Target: a minimum direct gap of 3.473 eV for ScAlN2 (Pna2_1), within 0.020 eV. Variable: biaxial strain in the (100) plane. Method: HSE06 in the unnamed code. The geometries had been relaxed with PBEsol before the present calculations. For this search, runs are limited to -2.25, -1.5, -0.75 and 0 %.

The search starts at -0.75 %, which gives 3.731 eV.
This is above the target. One run does not show which direction lowers the value, so a second run is made at -2.25 %. It gives 3.478 eV.
The value is within the tolerance. The search ends.